## Finding the number of layers that gives SnSe2 (CdI2 type) a chosen ionisation energy

The target is an ionisation energy of 6.121 eV for SnSe2 (CdI2 type), with a tolerance of 0.007 eV. We vary the number of layers and calculate each setting with LDA in GPAW. Structural relaxation was done beforehand with PBE+D3(BJ). Keep in mind that calculations can be run only at 1, 2, 3 and 5 layers, so the answer has to be one of these settings.

Our starting point is 2 layers, which gives 6.141 eV. Too high so far. We need a second point to see the trend, and a run at 5 layers gives 6.032 eV. The target is now bracketed by 2 layers and 5 layers. A run at 3 layers, in between, gives 6.117 eV. That is close enough to the target of 6.121 eV, and the search stops after three runs.